This search asks which of 12 chlorine-doped crystals has a change in volume per atom of 2.185 %, within 0.200 %. We calculate the change in volume per atom with PBEsol in VASP, one candidate at a time.

Earlier calculations give the distance to the site's neighbours of each candidate, listed below.

| candidate | crystal structure | defect | mean distance to neighbours (Å) |
|---|---|---|---|
| Li3NbS4 | P-43m | Cl-doped, cell of 32 atoms | 2.6264 |
| Ta3Nb3B4C2 | P-3m1 | Cl-doped, cell of 36 atoms | 2.5458 |
| AlInO3 | R-3 | Cl-doped, cell of 40 atoms | 2.3460 |
| Re3MoTe4S4 | R3m | Cl-doped, cell of 24 atoms | 2.3896 |
| Zn4Be2Se3S3 | Cm | Cl-doped, cell of 36 atoms | 2.4563 |
| VAg3Se3S | R3m | Cl-doped, cell of 32 atoms | 2.6200 |
| K2S | antifluorite | Cl-doped, cell of 24 atoms | 3.3512 |
| CsHF2 | I4/mcm | Cl-doped, cell of 32 atoms | 1.6648 |
| HfSnS4 | P2_1 | Cl-doped, cell of 24 atoms | 2.6832 |
| Mg2ZnCdS4 | R3m | Cl-doped, cell of 32 atoms | 2.7203 |
| AlAgO2 | P6_3/mmc | Cl-doped, cell of 32 atoms | 2.3236 |
| Sr3Hf2TaO9 | P4/mmm | Cl-doped, cell of 30 atoms | 2.4368 |

Among chlorine-doped crystals, a larger distance to the site's neighbours mostly goes with a smaller change in volume per atom, according to earlier results. The search uses this to pick candidates.

First, we calculate Cl-doped CsHF2 and obtain 3.841 %.

To bring the value down, the next candidate is Cl-doped AlAgO2, with a larger distance to the site's neighbours of 2.3236 Å. It gives 5.241 %.

Contrary to the rule of thumb, Cl-doped AlAgO2 moves the result away from the target, so the distance to the site's neighbours does not tell the whole story. Since the value is too high, we move to a larger distance to the site's neighbours and calculate Cl-doped HfSnS4 (2.6832 Å), which yields −0.030 %.

From a straight line through the last two points, the target lies at a distance to the site's neighbours near 2.5321 Å. The nearest remaining crystal, Cl-doped Ta3Nb3B4C2 at 2.5458 Å, returns 3.152 %.

A linear estimate from the last two results places the target near a distance to the site's neighbours of 2.5876 Å. The closest remaining candidate is Cl-doped VAg3Se3S, at 2.6200 Å, which yields 2.125 %.

With this result inside the tolerance, the search is complete.